For WMo (Cmmm), we need the biaxial strain in the (100) plane at which its mean nearest-neighbour distance comes to 2.7366 Å within 0.0020 Å. We find it with PBE runs in ABINIT. Only the settings -3, -2, -1 and 0 % are available for runs.

Starting at −3 %, the calculation yields 2.7094 Å. Next comes −2 %, chosen because stretching a crystal usually moves its atoms apart and the value so far is too low. This run gives 2.7196 Å. Linearly, the last two runs point to about −0.3 %. Running at 0 %, the nearest available, yields 2.7434 Å. The linear estimate from the last two runs is about −0.6 %. At −1 %, the nearest setting available, the result is 2.7311 Å. The search ends without a match. Between the neighbouring settings −1 % and 0 % the results bracket 2.7366 Å, but both miss the tolerance. −1 % comes closest at 2.7311 Å. Interpolating linearly, the target would be reached at about −0.6 %.

For reference, all runs appear in the following table in order of execution.

```json
[
  {"strain (%)": -3, "mean nearest-neighbour distance (Å)": 2.7094},
  {"strain (%)": -2, "mean nearest-neighbour distance (Å)": 2.7196},
  {"strain (%)": 0, "mean nearest-neighbour distance (Å)": 2.7434},
  {"strain (%)": -1, "mean nearest-neighbour distance (Å)": 2.7311}
]
```